A wanted density for InI3 (P2_1/c) by adjusting the biaxial strain in the (001) plane

Calculations with PET-MAD-S 1.6+D3(BJ) in UPET 0.3.1 are used to find the biaxial strain in the (001) plane at which the density of InI3 (P2_1/c) equals 4.834 g/cm³ within 0.020 g/cm³. Only the settings -3, -1.5, 0, +1.5 and +3 % are available for calculation, and no values in between can be run.

First, 0 %: the run gives 4.799 g/cm³. It is known that stretching a crystal usually lowers its density. Because the current value is too low, the next run used -1.5 % and obtained 4.880 g/cm³. Between the adjacent settings -1.5 % and 0 % the result crosses 4.834 g/cm³, but neither lands within the tolerance, so no available setting fits. The nearest result is 4.799 g/cm³, from 0 %. A straight line through both results meets the target at roughly -0.6 %.